We are given 9 crystals that contain silicon and need one with a Young's modulus of 375.76 GPa, to within 10.00 GPa. Candidates are calculated one by one using MACE-MPA-0 in MACE 0.3.16. For each candidate, the volume per atom from earlier calculations is listed here.

| candidate | volume per atom (Å³) |
|---|---|
| Ta2NbSiC2 (P-3m1) | 13.3 |
| HfNiSi (half-Heusler) | 16.0 |
| ZrHfSiC (Pmc2_1) | 14.4 |
| Si7GeSn2 (Cm) | 23.3 |
| Si3SnO8 (Pmmm) | 9.2 |
| Co2PtSi6 (Immm) | 14.0 |
| Hf3Si3N8 (R-3m) | 11.0 |
| CoIr2Si6 (P-3m1) | 14.8 |
| Pd4SiGe (C2/m) | 15.2 |

Among crystals that contain silicon, earlier results show that the Young's modulus is mostly lower where the volume per atom is larger. This rule guides the search.

The first candidate is Si7GeSn2, whose Young's modulus comes out as 87.71 GPa. As the value falls short of the target, the next candidate should have a smaller volume per atom. This is Ta2NbSiC2, at 13.3 Å³, which gives 170.88 GPa. Too low, then. Next is Si3SnO8, whose volume per atom of 9.2 Å³ is smaller, and it yields 382.03 GPa. With this crystal the search ends after three runs.